The task is to find the share of S replaced by Se that brings the mean nearest-neighbour distance of AlInS3 (R32) to 2.4697 Å. A deviation of up to 0.0060 Å is accepted. We use PBEsol in GPAW. The available settings are 0, 16.7, 50, 83.3 and 100 %. No others can be used.

The search begins at 100 %, with a result of 2.5883 Å. The search started from an extreme setting. That run gave a value that was too high. All remaining settings therefore lie on one side. The next choice was 50 %, which gave 2.4699 Å. The result lies within the tolerance. No further runs are needed.